## Searching among crystals of space group Pm that contain nitrogen for a crystal with a chosen band gap

This workflow searches 10 crystals of space group Pm that contain nitrogen for one whose band gap equals 3.68 eV to within 0.10 eV, calculating candidates one after another with LDA in SIESTA. Before these calculations, the crystal structures had been relaxed with a different method, PBEsol.

The mean atomic mass of every candidate is already known and is listed in the table below.

| candidate | mean atomic mass (u) |
|---|---|
| Zr2NbCN2 | 53 |
| HfSi2Ge3N8 | 40 |
| YSc4InN6 | 39 |
| Ga3AlN4 | 37 |
| Al2Ga2PN3 | 33 |
| Al2Ga2SbN3 | 45 |
| GaAl3N4 | 26 |
| Al2Ga2AsN3 | 39 |
| Al7InN8 | 26 |
| ScAlIn2N4 | 45 |

For crystals of space group Pm that contain nitrogen, a higher mean atomic mass has mostly been found together with a smaller band gap in earlier results. The search uses this to decide which candidate to calculate next.

Beginning with Zr2NbCN2, the workflow obtains a band gap of 0.00 eV.

With the last result too low, Al2Ga2PN3 is chosen next for its lower mean atomic mass of 33 u. Its calculation gives 0.00 eV.

Since the result lies below the target, a crystal with a lower mean atomic mass is taken next: GaAl3N4, at 26 u, which gives 3.72 eV.

With this value the crystal meets the requirement, and no further candidates need to be calculated.